### Matching a prescribed volume per atom within a set of crystals that contain hafnium

I want to find, among 12 crystals that contain hafnium, one with a volume per atom of 16.8 Å³, within 0.4 Å³. I compute the candidates one after another with PET-OMAD-S in UPET.

I use the known mean atomic mass of each candidate, given in this table:

```
candidate,mean atomic mass (u)
HfNbB4 (Pmmm),52.4
ZrHfAl4C5 (R3m),39.8
HfB2 (P6/mmm),66.7
HfSnO4 (Cmmm),60.2
HfCu (R-3m),121.0
ZrHf3O8 (Pmmm),62.9
LuMg6Hf (P-6m2),62.4
Hf2Ga (I4/mcm),142.2
Zr2HfTiSi3Ge (Pm),70.7
Hf8Mo4CN3 (P-3m1),116.6
HfSi2GeSn2N8 (Pm),46.9
Hf2TiO6 (Immm),55.6
```

Among crystals that contain hafnium, a higher mean atomic mass has mostly gone with a larger volume per atom in earlier results. I let this guide my choice. The first candidate is Hf2TiO6, which gives 10.1 Å³. With the result below the target, I go to a higher mean atomic mass and calculate Hf8Mo4CN3 (116.6 u). It gives 15.2 Å³. Linear estimate from the last two results: the target at a mean atomic mass near 135.7 u. The closest remaining candidate is Hf2Ga, with 142.2 u, and it yields 19.1 Å³. The linear estimate points to a mean atomic mass of about 127.1 u. I take HfCu, whose mean atomic mass of 121.0 u is nearest among the remaining ones, and get 17.1 Å³. This crystal is the one I was looking for, so the search ends here.